This section asks which of 14 crystals of space group F-43m reaches a formation energy of −2.337 eV/atom, to within 0.100 eV/atom. Candidates are calculated one by one with PBEsol in Quantum ESPRESSO. For all candidates, the mean atomic mass is known in advance. It is listed in the following table.

```
candidate   mean atomic mass (u)
MgCr4CoO8                   29.9
Al4CdCuO8                   29.4
MgZrAlIr                    83.7
CsNaMnF6                    36.1
CsKSiF6                     34.9
Be5Co                       17.3
CaTiSnPbO6                  51.0
BaNaZrBiO6                  55.7
TaCoNiRu                    99.9
CaLiAlAg                    45.5
NaPtRhBi                   132.5
TaNbW2                     160.4
BaLi4La                     50.7
SrLiZrNbO6                  37.5
```

The choice of candidates rests on earlier results for crystals of space group F-43m. In these, the formation energy is mostly higher where the mean atomic mass is higher. Beginning with TaNbW2, the calculated formation energy is −0.075 eV/atom. The result is above the target. The next candidate, MgZrAlIr, has a lower mean atomic mass of 83.7 u and gives −0.642 eV/atom. Since the result is too high, Al4CdCuO8 is chosen next for its lower mean atomic mass of 29.4 u. It yields −2.397 eV/atom. The target was −2.337 eV/atom, and this result lies within the tolerance. This crystal is therefore the one that was sought.